### Searching among crystals that contain aluminium for a target minimum direct gap

This section identifies a crystal among 12 crystals that contain aluminium whose minimum direct gap equals 5.735 eV within 0.090 eV. Each candidate is calculated in turn with PBE+D2 in Quantum ESPRESSO 7.5. All calculations use structures that we first relax with PBEsol. We list the known mean atomic mass of the candidates below.

\begin{tabular}{lr}
\hline
candidate & mean atomic mass (u) \\
\hline
Al3AsP2 (Imm2) & 36 \\
Al2SbP (R3m) & 52 \\
YAlInN3 (C2/m) & 45 \\
Al2GaInS6 (P-3m1) & 43 \\
GaAlN2 (P3m1) & 31 \\
AlP (wurtzite) & 29 \\
ScAlInN3 (C2/m) & 38 \\
NaLiAl2O4 (C2/m) & 18 \\
Y5AlN6 (P31m) & 46 \\
Y2AlInN4 (P3m1) & 47 \\
Al2GaInO6 (P-3m1) & 33 \\
InAlN2 (R3m) & 42 \\
\hline
\end{tabular}

The choice of candidates follows a trend seen in earlier results for crystals that contain aluminium. In these, a higher mean atomic mass usually comes with a smaller minimum direct gap. For Y5AlN6, the first candidate, the calculation gives 1.651 eV. This is too low, so we turn to a crystal with a lower mean atomic mass: NaLiAl2O4, with a mean atomic mass of 18 u, gives 5.693 eV. This makes it the crystal sought, and the search stops here.